Find, among 9 crystals of space group Cmc2_1, one with a band gap of 3.755 eV within 0.100 eV. Each candidate is calculated in turn with LDA in GPAW. Before these calculations, the crystal structures were relaxed with PBEsol. Each candidate's mean atomic mass is available from the start:

| candidate | mean atomic mass (u) |
|---|---|
| Li2SiO3 | 15 |
| Na2SiO3 | 20 |
| AlIn2As3 | 80 |
| Ba2InSbS5 | 75 |
| Sc2AlN3 | 26 |
| Ge2N2O | 38 |
| Ba2InSbTe5 | 128 |
| Ba2InSbSe5 | 101 |
| Ag2GeO3 | 56 |

Earlier results for crystals of space group Cmc2_1 show that a higher mean atomic mass mostly goes with a smaller band gap. This guides the choice.

The search begins with Ag2GeO3, giving 0.000 eV. Too low, so the next pick has a lower mean atomic mass: Li2SiO3, 15 u, giving 5.173 eV. By a straight line through the last two points, the target needs a mean atomic mass near 26 u. Sc2AlN3, with 26 u, is closest among the rest and yields 0.695 eV. Linear estimate from the last two results: a mean atomic mass of about 18 u. The closest remaining candidate is Na2SiO3, at 20 u. It gives 3.795 eV. This crystal meets the tolerance and ends the search.